### Finding the biaxial strain in the (001) plane that gives Zn2BeHgTe4 (Pm) the wanted volume per atom

The question here is at which biaxial strain in the (001) plane the volume per atom of Zn2BeHgTe4 (Pm) reaches 28.2 Å³, within 0.1 Å³. We answer it with PBEsol calculations in VASP. Only a fixed set of settings is available for runs, namely 0, +1.5, +3 and +4.5 %.

Our first run is at +1.5 %, with a result of 28.4 Å³. So far the result is too high. The physics helps here: stretching a crystal usually gives it more volume. Following that, we go to 0 %, which gives 27.9 Å³. Neither 0 % nor +1.5 % gets within the tolerance, even though the target of 28.2 Å³ lies between their results and no other setting sits between them. +1.5 % comes closest with 28.4 Å³. Drawing a straight line between the two results gives about +0.9 % for the target.